## Determination of the pressure at which Pd2Si (P6_3/mmc) attains a given volume per atom

Calculations with r2SCAN in VASP are used to determine the pressure at which the volume per atom of Pd2Si (P6_3/mmc) equals 14.142 Å³, within 0.020 Å³. Only a limited set of settings is available for the calculations, namely 0, 1.5, 3, 4.5 and 6 GPa.

The search is begun at 1.5 GPa, where 14.035 Å³ is found. It is known that pressure lowers the volume per atom. With the current value too low, the setting is therefore moved to 0 GPa, and 14.153 Å³ is obtained. The result agrees with the target within the tolerance, so the search is stopped after two runs.